How we set the mean nearest-neighbour distance of ZnAs (Pbca) by changing the strain along [010] under uniaxial stress

We wanted to find the strain along [010] under uniaxial stress at which ZnAs (Pbca) had a mean nearest-neighbour distance of 2.4781 Å, give or take 0.0010 Å. For that we ran PBE in GPAW. Only the settings -1.2, 0, +1.2 and +2.4 % are admissible for the calculations.

Our first try was at -1.2 %, which came out at 2.4716 Å. Since stretching a crystal usually moves its atoms apart, and our value was too low, we went to +1.2 % next. It came out at 2.4859 Å. A straight line through the last two runs reached the target at about -0.1 %. The nearest setting available was 0 %, and it gave 2.4784 Å. So we had hit the target within the tolerance and stopped.

Here are all the runs we just went through, in the order we did them.

```
strain (%),mean nearest-neighbour distance (Å)
-1.2,2.4716
1.2,2.4859
0,2.4784
```